# Biaxial strain in the (100) plane and the in-plane stress of CoNiSi4 (Pmmn)

The aim of this series of runs is to find the biaxial strain in the (100) plane at which the in-plane stress of CoNiSi4 (Pmmn) reaches 5.125 GPa, within 1.000 GPa. Each run is a WC calculation in SIESTA 5.4.2. Runs can be carried out at -3, -1.5, +1.5 and +3 % and at no other settings.

The search begins at +3 %, where the result is 8.286 GPa. The value so far was too high, and since more stretching needs more tensile stress, the search moved to -1.5 %, which gave -5.324 GPa.

Drawing a straight line through the two most recent results puts the target at about +2.0 %. The closest setting that can be used is +1.5 %, which gives 4.566 GPa. That result lies close enough to the target of 5.125 GPa, and no further runs were needed.